**Selection of a crystal with a given density of states near the Fermi level from films that contain niobium**

For 10 films that contain niobium, the density of states near the Fermi level is computed one by one with PBEsol using GPAW 26.7.0, until a value of 0.41 states/eV per atom within 0.02 states/eV per atom is found. Values of the mean nearest-neighbour distance are available for all candidates from earlier calculations. They are set out in the following table.

```json
[
  {"candidate": "Zr5Ti3Nb2(100)", "crystal structure": "–", "film": "8 Å, Nb at the surface", "mean nearest-neighbour distance (Å)": 2.81},
  {"candidate": "NbAsP(100)", "crystal structure": "C2/m", "film": "15.8 Å", "mean nearest-neighbour distance (Å)": 2.46},
  {"candidate": "ZrNbC2(10-10)", "crystal structure": "R-3m", "film": "4.6 Å", "mean nearest-neighbour distance (Å)": 2.08},
  {"candidate": "Ta2NbC3(10-10)", "crystal structure": "P-3m1", "film": "10.9 Å", "mean nearest-neighbour distance (Å)": 2.11},
  {"candidate": "NbWSi2Ge2(100)", "crystal structure": "C2/m", "film": "4.1 Å", "mean nearest-neighbour distance (Å)": 2.54},
  {"candidate": "Nb5Mn3Fe2(010)", "crystal structure": "–", "film": "11 Å, Fe at the surface", "mean nearest-neighbour distance (Å)": 2.53},
  {"candidate": "NbWSi3Ge(010)", "crystal structure": "Amm2", "film": "6.9 Å", "mean nearest-neighbour distance (Å)": 2.58},
  {"candidate": "NbW2(10-10)", "crystal structure": "CdI2 type", "film": "7.8 Å", "mean nearest-neighbour distance (Å)": 2.59},
  {"candidate": "NbPSe(100)", "crystal structure": "Immm", "film": "5.1 Å", "mean nearest-neighbour distance (Å)": 2.43},
  {"candidate": "Ti3Nb3S2O10(100)", "crystal structure": "–", "film": "10 Å, S at the surface", "mean nearest-neighbour distance (Å)": 2.00}
]
```

Earlier results for films that contain niobium show that a larger mean nearest-neighbour distance mostly goes with a higher density of states near the Fermi level. This is used to guide the choice of candidates.

The first crystal calculated is NbWSi3Ge(010), with a density of states near the Fermi level of 0.73 states/eV per atom. As the value lies above the target, NbPSe(100) is selected, having a smaller mean nearest-neighbour distance of 2.43 Å. It gives 0.68 states/eV per atom. Too high a value calls for a smaller mean nearest-neighbour distance, and Ta2NbC3(10-10), with 2.11 Å, is calculated next, yielding 0.41 states/eV per atom. The search is ended here, since this crystal is the one sought. It was found after three runs.